## Screening of crystals that contain sulfur for a target minimum direct gap

Among 14 crystals that contain sulfur, a crystal with a minimum direct gap of 0.497 eV, within 0.080 eV, was sought. The minimum direct gap was calculated for one candidate at a time with PBE+D3 in CP2K. Prior to these calculations, the crystal structures were relaxed with PBE+D3(BJ). The following table lists the known mean atomic mass of each candidate.

```
candidate         mean atomic mass (u)
Bi3SbTe3S3 (Pm)                 122.77
GaInS2 (P-6m2)                   62.17
SnSeS (C2/m)                     76.58
In4Se3S (P3m1)                   91.03
Bi2Sb2Te5S (Pm)                 133.15
Al2SeS (P-6m2)                   41.25
GaIn2Se2S (Cm)                   81.56
Ga8Te3Se3S2 (Cm)                 77.60
Ga2SeS (R3m)                     62.62
Al2SeS (R3m)                     41.25
Sn2SeS3 (Pm)                     68.76
SnSeS (Cm)                       76.58
In2SeS (R3m)                     85.17
SiS2 (P2_1/c)                    30.74
```

The choice of candidates relied on earlier results for crystals that contain sulfur, in which the minimum direct gap is mostly smaller where the mean atomic mass is higher.

The search starts with Al2SeS (R3m), which gives 2.415 eV. The value lies above the target. In4Se3S, whose mean atomic mass is higher at 91.03 u, was calculated next and gives 0.430 eV. With this result within the tolerance, the search is complete. It required two runs.